**Selecting from point defects in crystals that contain indium by target defect formation energy**

Calculations with PBEsol in Quantum ESPRESSO are run on one candidate at a time to find which of 13 point defects in crystals that contain indium has a defect formation energy of 1.300 eV, within 0.300 eV.

The outward shift of the neighbours of each candidate, from earlier calculations, is listed below.

```
candidate   crystal structure                                                                                              defect  mean outward shift of neighbours (Å)
GaInP2                    R3m                                                 P vacancy (next to 3 Ga and 1 In), cell of 27 atoms                                  −0.1
Al2In2PN3                  Pm  Al-on-In antisite (next to 2 N and 2 P), −2.4% biaxial strain in the (001) plane, cell of 32 atoms                                  −0.2
Y2Sc2InN5                  Cm                                                   In-on-Sc antisite (site 2 of 2), cell of 30 atoms                                   0.1
ScNbInC                 P-6m2                                                                         C vacancy, cell of 31 atoms                                   0.1
InN               zinc blende                                                                         N vacancy, cell of 31 atoms                                   0.0
Sc3GaIn4N8               P3m1                                                           N vacancy (site 7 of 8), cell of 47 atoms                                   0.1
Al3InN4                  P3m1                                                           N vacancy (site 1 of 8), cell of 47 atoms                                   0.0
AlGaInN3                 P3m1                                                          Ga vacancy (site 2 of 2), cell of 35 atoms                                   0.2
Sc2AlInO6                  R3                                                   In-on-Sc antisite (site 1 of 2), cell of 40 atoms                                   0.0
InAg3                   P-3m1                                                 In-on-Ag antisite (next to 12 Ag), cell of 36 atoms                                   0.0
Zn3In2O6                  R3m                                                           O vacancy (site 6 of 6), cell of 32 atoms                                  −0.1
ScIn3              Cu3Au type                                                                 In-on-Sc antisite, cell of 32 atoms                                   0.0
InAlN2                   P3m1                                                                        Al vacancy, cell of 35 atoms                                   0.4
```

Among point defects in crystals that contain indium, a larger outward shift of the neighbours has mostly gone with a higher defect formation energy in earlier results. The choice follows this.

Candidate one is the Al-on-In antisite in Al2In2PN3: −3.019 eV. That is too low. The next candidate has a larger outward shift of the neighbours: the N vacancy in InN (0.0 Å), which gives 1.435 eV. At 1.435 eV, the N vacancy in InN reaches the target of 1.300 eV after two runs.